For SiC (zinc blende), the minimum direct gap should reach 2.2 eV, within 0.1 eV. The task is to find the thickness of a hydrogen-capped film with (110) faces at which this happens. Each run is an LDA calculation in CP2K. The atomic positions and cells were relaxed with PBE beforehand. We were limited to runs at 4.6, 7.7, 10.8 and 13.9 Å.

A first run is made at 4.6 Å. It gives 3.0 eV. A value above the target at the end of the range leaves only one direction open. The run with 7.7 Å comes next and gives 2.2 eV. This result is within the tolerance of the target. The search ends here.